# Choosing from crystals that contain iron by density

The question is which of 9 crystals that contain iron has a density of 15.1 g/cm³, within 0.3 g/cm³. The density is calculated with EAM in LAMMPS 22 Jul 2025, one candidate at a time.

For every candidate, the mean atomic mass is known in advance:

| candidate | structure | mean atomic mass (u) |
|---|---|---|
| Fe2Co5Cu3 | P3m1 | 59.70 |
| FeCo2Ni | P2/m | 58.10 |
| FeAu3 | C2/m | 161.69 |
| Fe2CoNi | Cmmm | 57.33 |
| Fe2Ni3Pt3 | Pmmm | 109.13 |
| Fe6CoPt | P4/mmm | 73.64 |
| FeNi3 | C2/m | 57.98 |
| Fe4CoNi5 | P4/mmm | 57.58 |
| FeNi5Pt2 | P4/mmm | 92.43 |

Earlier results for crystals that contain iron point to a rule that holds for most of them: a higher mean atomic mass goes with a higher density. The candidates were picked on that basis.

1. FeCo2Ni comes first. The calculation gives 8.6 g/cm³.
2. The result is below the target, so I took Fe2Ni3Pt3, with a higher mean atomic mass of 109.13 u. It gives 14.9 g/cm³.

So this crystal is the one that was wanted, and no further candidates need to be checked.